## Search among crystals with the wurtzite structure for a target minimum direct gap

Search over 8 crystals with the wurtzite structure for a minimum direct gap of 2.267 eV, within 0.200 eV. Method: r2SCANh. Program: VASP. One candidate per run. Relaxation of the structures was done earlier, with PBEsol. The mean atomic mass is known for all candidates and is given here.

| candidate | mean atomic mass (u) |
|---|---|
| MgTe | 75.95 |
| BN | 12.41 |
| GaAs | 72.32 |
| AlN | 20.49 |
| InAs | 94.87 |
| AlAs | 50.95 |
| InSb | 118.29 |
| ZnO | 40.69 |

For crystals with the wurtzite structure, earlier results indicate that the minimum direct gap is mostly smaller where the mean atomic mass is higher. The search uses this to decide which candidate to try.

GaAs is calculated first. It gives 1.482 eV. The result is below the target. ZnO has a lower mean atomic mass (40.69 u) and is tried next. It gives 2.139 eV. This crystal meets the target. Done.